## Finding the strain along [0001] under uniaxial stress at which Ga2PN (R3m) attains a chosen volume per atom

Using LDA in SIESTA, I searched for the strain along [0001] under uniaxial stress at which the calculated volume per atom of Ga2PN (R3m) equals 15.28 Å³ to within 0.01 Å³. Calculations can be carried out only at the following settings: -2.4, -1.6, -0.8 and 0 %.

The first run, at 0 %, gave 15.35 Å³. It is known that stretching a crystal usually gives it more volume. As my value so far was too high, I moved to -1.6 %, where the calculation gave 15.22 Å³.

From a linear estimate through the last two points, the target should lie at roughly -0.86 %. I chose -0.8 % as the nearest available setting, which gave 15.28 Å³. This lies within the tolerance around the target of 15.28 Å³, so I ended the search after three runs.

The runs discussed so far are summarised below, in the order in which I made them.

```
strain (%)  volume per atom (Å³)
0                          15.35
-1.6                       15.22
-0.8                       15.28
```